The question here is which of 15 crystals of space group Cmce has a density of 7.204 g/cm³, within 0.400 g/cm³. The density is calculated for one candidate at a time with PBEsol in VASP. Each candidate's mean atomic mass is known in advance, as the following table shows.

| candidate | mean atomic mass (u) |
|---|---|
| Cu | 63.5 |
| LaSb2 | 127.5 |
| Co | 58.9 |
| Ti | 47.9 |
| Cr | 52.0 |
| F | 19.0 |
| Sr | 87.6 |
| As | 74.9 |
| Rh | 102.9 |
| Mg | 24.3 |
| Li | 6.9 |
| Ag | 107.9 |
| Ni | 58.7 |
| Ru | 101.1 |
| Na | 23.0 |

The choice of the next candidate draws on earlier results for crystals of space group Cmce: there, a higher mean atomic mass mostly accompanies a higher density. First, Ni is calculated, giving a density of 8.602 g/cm³. Since the value is too high, a crystal with a lower mean atomic mass is chosen next. This is Ti, with 47.9 u, and it gives 4.511 g/cm³. Drawing a straight line through the last two results places the target near a mean atomic mass of 55.0 u. The closest remaining candidate is Cr, with 52.0 u, which yields 7.456 g/cm³. This crystal is therefore the one that was sought.